Calculations at the r2SCAN level in the unnamed plane-wave code were used to locate the uniaxial strain along y at which Ta (bcc) attains a volume per atom of 17.56 Å³, to within 0.05 Å³. Runs can be carried out only at -2.79, 0, +2.69 and +2.82 %, with no intermediate settings.

At 0 %, the initial run returns 18.05 Å³. With the current value too high, the choice of the next setting follows from the fact that stretching a crystal usually gives it more volume. Accordingly, -2.79 % is calculated next and yields 17.54 Å³. This value is within the tolerance, so the search ends after two runs.